This memo reports a search for the biaxial strain in the (100) plane at which Ga2AsP (P-4m2) has a mean nearest-neighbour distance of 2.403 Å, to within 0.001 Å. All runs use PBEsol in the unnamed code. Runs are available only at -0.5, 0, +0.5 and +1 %.

The first run, at 0 %, gives 2.395 Å. So far the value is too low, and stretching a crystal usually moves its atoms apart. On that basis +0.5 % is next. Outcome: 2.399 Å. Drawing a straight line through the last two results puts the target near +1.00 %. At +1 %, the nearest setting available, the result is 2.403 Å. The result meets the target (2.403 Å) within tolerance. Search complete.